This example asks at which share of Se replaced by Te the mean nearest-neighbour distance of HfSn2Se6 (single layer) equals 2.75 Å, to within 0.01 Å. We answer it by calculations in VASP 6.6.1 with PBEsol. Calculations are available only at the following settings: 0, 16.7, 50, 83.3 and 100 %.

A first run at 100 % yields 2.89 Å. Since the first run already sat at one end of the range of settings and its value was too high, the remaining candidates all lie on one side of it. Of these, 50 % comes next, and it gives 2.76 Å. With 2.76 Å at 50 %, the target of 2.75 Å is reached, after two runs in all.